I look among 12 crystals that contain zirconium for one with a volume per atom of 20.202 Å³, within 0.700 Å³. Each candidate is calculated separately with PBE in the unnamed code.

The following table gives the known mean atomic mass of every candidate.

| candidate | mean atomic mass (u) |
|---|---|
| ZrTiO4 (I-4m2) | 33.8 |
| ZrGeTe4 (Cmc2_1) | 112.4 |
| ZrCu (CsCl type) | 77.4 |
| BaSrZrHfO6 (P2/m) | 59.1 |
| ZrTiZn2O6 (C2/m) | 36.6 |
| ZrTa2N3 (I4/mmm) | 82.5 |
| ZrHfSn2O8 (Pmmm) | 52.9 |
| ZrNbCrN3 (I4mm) | 46.4 |
| Zr2NiPdSn2 (P-4m2) | 97.5 |
| Zr3TiSe8 (Amm2) | 79.4 |
| Zr4HfO10 (I4/m) | 46.9 |
| ZrHf2Ta3Sb2 (Pm) | 154.3 |

Among crystals that contain zirconium, earlier results show that a higher mean atomic mass mostly comes with a larger volume per atom. So I use the mean atomic mass to decide which candidate to try.

My first calculation is for Zr4HfO10, which gives 11.134 Å³.

The result is below the target. I therefore choose Zr2NiPdSn2, with a higher mean atomic mass of 97.5 u, and get 20.595 Å³.

So this crystal is the one I wanted, and I stop here.